The task is to find, among 11 crystals of three elements, one with a transverse speed of sound of 2.117 km/s within 0.070 km/s. Candidates are calculated one by one with PET-MAD-S 1.6 in UPET.

The table gives the mean nearest-neighbour distance of the candidates, known from earlier calculations.

| candidate | mean nearest-neighbour distance (Å) |
|---|---|
| Rb4SnS4 (P-43m) | 2.832 |
| Hf2SiN4 (I-42d) | 1.838 |
| Cd2TeSe (P-4m2) | 2.720 |
| Ag2AuSn (P-3m1) | 2.902 |
| ReTeS (F-43m) | 2.488 |
| ScTaH2 (Pmmm) | 1.925 |
| Zr4Si3Ge (P2/m) | 2.737 |
| Zn4HgS5 (I-4m2) | 2.360 |
| HfNbGe4 (F222) | 2.673 |
| Al5As3P2 (R3m) | 2.407 |
| Ge2SeS (P4/mmm) | 2.767 |

For crystals of three elements, earlier results link a larger mean nearest-neighbour distance to a lower transverse speed of sound in most cases. The choice of the next candidate follows this trend.

The first candidate is Cd2TeSe, with a transverse speed of sound of 1.558 km/s.

Since the value lies below the target, ReTeS is chosen next for its smaller mean nearest-neighbour distance of 2.488 Å. It yields 2.149 km/s.

This is the crystal that was looked for, and the search stops here.